## Finding the right biaxial strain in the (001) plane for the volume per atom of Rb2Se (antifluorite)

The question was at which biaxial strain in the (001) plane the volume per atom of Rb2Se (antifluorite) reaches 45.0 Å³, to within 0.1 Å³. I've tried to answer it with PBE calculations in CP2K 2026.2. Bear in mind that the only settings available for runs are -1.2, 0, +1.2 and +2.4 %.

A first calculation at +1.2 % came out at 45.8 Å³. So far the value had come out too high. As stretching a crystal usually gives it more volume, the sensible next step was 0 %, and that run gave 45.0 Å³. That falls within the tolerance, so no further runs were needed.